In this part we want to find the biaxial strain in the (0001) plane at which the volume per atom of Y2O3 (P-3m1) reaches 13.800 Å³, within 0.009 Å³. To answer this we ran calculations with PBE in ABINIT. The runs were limited to -0.5, 0, +0.5 and +1 %, so no other settings were available to us.

At 0 %, the result is 13.742 Å³.

Since stretching a crystal usually gives it more volume and our value was too low, it made sense to try +0.5 % next. That run gave 13.805 Å³.

That is within the tolerance, so the search stops here.

Between the runs we made, exactly 13.800 Å³ should be reached near +0.460 %.